Target volume per atom of K3AuO (Pm-3m): determination of the strain along [111] under uniaxial stress

Target: a volume per atom of 27.811 Å³ for K3AuO (Pm-3m), within 0.010 Å³, set by strain along [111] under uniaxial stress. Runs use PBEsol in Quantum ESPRESSO. Settings other than 0, +0.8, +1.6 and +2.4 % are not available.

First run: +1.6 %, with 27.977 Å³. The current value is too high. It is known that stretching a crystal usually gives it more volume, so the search moves to +0.8 % and obtains 27.890 Å³. A linear estimate from the last two runs puts the target near +0.07 %. The closest setting available is 0 %, which gives 27.808 Å³. This meets the target within the tolerance, and no further runs are needed.